Crystals that contain calcium: selection by density

Target: density of 6.52 g/cm³, tolerance 0.20 g/cm³, among 13 crystals that contain calcium. Density is computed per candidate, using PBEsol in GPAW.

Available beforehand: mean atomic mass for every candidate.

\begin{tabular}{lrr}
\hline
candidate & structure & mean atomic mass (u) \\
\hline
Ca3Sb2 & P-3m1 & 72.75 \\
CaGa2 & P6/mmm & 59.84 \\
CaPd2Ge2 & I4/mmm & 79.64 \\
CaLi2 & I4\_1/amd & 17.99 \\
CaSi2 & I4\_1/amd & 32.08 \\
CaHfAl2O6 & P4/mmm & 36.85 \\
CaY2CrO6 & R-3 & 36.59 \\
CaIr2 & cubic Laves & 141.51 \\
Ca2Ge2Te3Se3 & Cm & 84.51 \\
Ca2AgPd2 & Immm & 80.17 \\
CaMg2As2 & P-3m1 & 47.71 \\
CaAs2O6 & P-31m & 31.77 \\
CaMgMn2Bi4 & Pmm2 & 126.27 \\
\hline
\end{tabular}

Among crystals that contain calcium, earlier results link a higher mean atomic mass to a higher density in most cases. The search uses this to pick the next candidate. First candidate: CaMg2As2. Density: 3.45 g/cm³. The result is below target, so Ca2Ge2Te3Se3, with a higher mean atomic mass of 84.51 u, is next. It gives 5.07 g/cm³. Line through the last two results: mean atomic mass ≈ 117.45 u. Nearest candidate left is CaMgMn2Bi4 at 126.27 u. It gives 8.42 g/cm³. After three runs, the search stops here. The trend in the results and the search rule place the wanted mean atomic mass between 84.51 u and 126.27 u, and no untried crystal has a value there. The nearest was Ca2Ge2Te3Se3's, at 5.07 g/cm³.